Target: a lattice parameter a of 3.4340 Å ± 0.0200 Å for InN (wurtzite). Setting varied: share of In replaced by Al. Method: PBE, run in Quantum ESPRESSO. Only the settings 0, 33.3, 50, 83.3 and 100 % are available for runs.

The search starts at 100 %, which gives 3.1317 Å. An extreme setting was tried first, and its value is too low. The search therefore moves to the remaining side, starting with 83.3 %, which yields 3.1999 Å. The last two runs give a linear estimate of about 26 %. At 33.3 %, the nearest available setting, the result is 3.4230 Å. This lies within the tolerance of the target, so no further run is needed. Total: three runs.

The table lists every run, in order of execution.

```
share replaced (%)   a (Å)
100                 3.1317
83.3                3.1999
33.3                3.4230
```